Goal: find the thickness of a film with (101) faces at which HfO2 (P4_2/nmc) has an electron affinity of 1.608 eV (±0.006 eV). All runs used HISS+SOC in the unnamed code. The structures were relaxed with HSE06 beforehand. Runs are only available at 5.8, 8.8, 11.7 and 14.6 Å.

Starting at 11.7 Å: 1.640 eV.

Too high. With one point the direction is unclear, so a second run at 5.8 Å gives 1.550 eV.

With the target between the runs at 5.8 Å and 11.7 Å, the next run is at 8.8 Å, giving 1.610 eV.

That is close enough, so the search stops after three runs.